In this example we ask at which share of Ag replaced by Li the entropy at 298 K of AgBr (rock salt) reaches 49 J/(K·mol of atoms), within 1 J/(K·mol of atoms). We answer the question with calculations using PBEsol in VASP. In the present case, a calculation can be run at 0, 25, 75 and 100 % only.

Our starting point is 100 %, which gives 36 J/(K·mol of atoms). With the first run at an end of the range and its result too low, the remaining candidates lie on one side. 75 % is run next and gives 42 J/(K·mol of atoms). If we draw a straight line through the last two runs, it meets the target at roughly 46 %. We therefore take the nearest available setting, 25 %, and obtain 49 J/(K·mol of atoms). The value agrees with the target of 49 J/(K·mol of atoms) within the tolerance, which concludes the search after three runs.